### Debye temperature across crystals of space group I4mm and choice of a crystal with the wanted value

Among 8 crystals of space group I4mm, one with a Debye temperature of 465 K to within 10 K was sought. Candidates were calculated one at a time with SevenNet-0 in SevenNet 0.13.0. For each candidate, the known mean atomic mass is given in the following table.

```
candidate      mean atomic mass (u)
La4SnPb3O4                   113.33
Sr3ZrRuO7                     47.26
Ti4V4Mn4Fe3Co                 52.59
Ta2V2Si4As3P                  69.32
ZrTiMoN3                      46.18
BaAuSi2Ge                     92.62
NiCuRh                        75.05
ScIrSi3                       64.29
```

Earlier results for crystals of space group I4mm show that those with a higher mean atomic mass mostly have a lower Debye temperature. This trend guided the choice of candidates.

The search opens with ScIrSi3, whose Debye temperature comes out at 246 K.

Since the value falls short, a candidate with a lower mean atomic mass comes next. That is ZrTiMoN3 (46.18 u), which gives 471 K.

The search thus ends with this crystal, which meets the target within the tolerance.